Which strain along [001] under uniaxial stress gives ZrTaCN (P4/mmm) the wanted mean nearest-neighbour distance

The task is to find the strain along [001] under uniaxial stress at which ZrTaCN (P4/mmm) has a mean nearest-neighbour distance of 2.2407 Å, to within 0.0004 Å. The calculations use PBEsol in CP2K 2026.2. Only the settings -0.8, 0, +0.8 and +1.6 % are available for runs.

A first run at 0 % returns 2.2458 Å. This is too high, and one run does not show which way to go. A second run at +1.6 % gives 2.2407 Å. This meets the target of 2.2407 Å within the tolerance, and the search stops.